The aim here is to find the share of In replaced by Ga for which InSb (zinc blende) has a transverse speed of sound of 2.38 km/s, within 0.03 km/s, using PET-OMat-S calculations in UPET. Runs are limited to 0, 25, 50, 75 and 100 %, and no intermediate settings are available.

Starting at 75 %, we obtain 2.16 km/s. Because this is below the target and one run cannot show the trend, a second run at 25 % is needed. It yields 1.87 km/s. The direction was wrong, so the search continues on the other side, at 100 %. It yields 2.39 km/s. The result is within the tolerance of the target value, so no further runs are needed. An interpolation between the runs places the exact value of 2.38 km/s at about 98.9 %.

A summary of these runs, in the order in which they were performed, is given in the following table.

```
share replaced (%)  transverse speed of sound (km/s)
75                                              2.16
25                                              1.87
100                                             2.39
```